Matching a set minimum direct gap within films that contain silicon

Which of 10 films that contain silicon has a minimum direct gap of 1.79 eV, within 0.10 eV? The minimum direct gap is calculated for one candidate at a time with PBEsol in Quantum ESPRESSO.

Candidates and their mean nearest-neighbour distance, from prior calculations:

```
candidate        crystal structure    film  mean nearest-neighbour distance (Å)
MgSiN2(110)                  I-42d   8.1 Å                                1.792
SiGePbC(11-20)                 R3m   3.8 Å                                2.038
Si2N2O(010)                 Cmc2_1  11.0 Å                                1.654
MgSiO3(001)                   C2/c   7.4 Å                                1.695
SnSiO4(110)                 C222_1  10.2 Å                                1.695
NaScSi2O6(001)                C2/c  10.3 Å                                1.703
Hf3SiO8(100)                  Cmmm   9.9 Å                                1.904
TiSiO4(001)                   P2/c   6.7 Å                                1.794
CdAg2SiTe4(100)              I-42m   9.4 Å                                2.602
Si2GeN4(100)                P2_1/m  13.5 Å                                1.736
```

Among films that contain silicon, a larger mean nearest-neighbour distance mostly goes with a smaller minimum direct gap, according to earlier results. The search uses this.

Run 1 is SiGePbC(11-20). Its minimum direct gap is 0.83 eV. To bring the value up, Si2GeN4(100) is taken next, with a smaller mean nearest-neighbour distance of 1.736 Å. It gives 1.75 eV. The target value 1.79 eV is met by this crystal, and the search stops.